Searching films that contain cadmium for a target ionisation energy

The target is an ionisation energy of 8.3 eV, with a tolerance of 0.1 eV. There are 13 films that contain cadmium to choose from. Each ionisation energy comes from a PBEsol calculation in GPAW 26.7.0. Geometries were taken from a PBE relaxation done beforehand. Earlier calculations give the band gap for every candidate. They are listed here.

\begin{tabular}{lrrr}
\hline
candidate & crystal structure & film & band gap (eV) \\
\hline
Zn2Cd3S5(010) & Cm & 6.0 Å & 1.9 \\
Cd3SeS2(11-20) & P3m1 & 4.3 Å & 2.2 \\
CdO(110) & zinc blende & 10.9 Å & 0.5 \\
CdSnSb2(11-20) & R3m & 4.7 Å & 0.7 \\
Cd2SeS(11-20) & R-3m & 4.0 Å & 1.1 \\
Zn2Cd2Hg2Te3Se3(010) & – & 9 Å, Se at the surface & 0.8 \\
ZnCdO2(11-20) & P3m1 & 3.4 Å & 1.5 \\
Cd2HgSeS2(11-20) & P3m1 & 8.5 Å & 1.2 \\
Cd3Hg3Te2S4(11-20) & – & 7 Å, S at the surface & 0.6 \\
HgCdTe2(11-20) & – & 7 Å, Te at the surface & 1.0 \\
CdSe(10-10) & wurtzite & 15.2 Å & 0.9 \\
ZnCdSeS(11-20) & P3m1 & 4.1 Å & 2.5 \\
CdF2(111) & fluorite & 9.5 Å & 3.0 \\
\hline
\end{tabular}

Among films that contain cadmium, a larger band gap usually goes with a higher ionisation energy. The search uses this to pick the next candidate. The search starts with CdSe(10-10). The result is 5.7 eV. This lies below the target. Next is ZnCdSeS(11-20), whose band gap is larger, at 2.5 eV. Its result is 6.2 eV. The result is below the target. The next candidate should have a larger band gap. That is CdF2(111), at 3.0 eV, which gives 8.3 eV. This matches the target of 8.3 eV within the tolerance. The search ends with this crystal.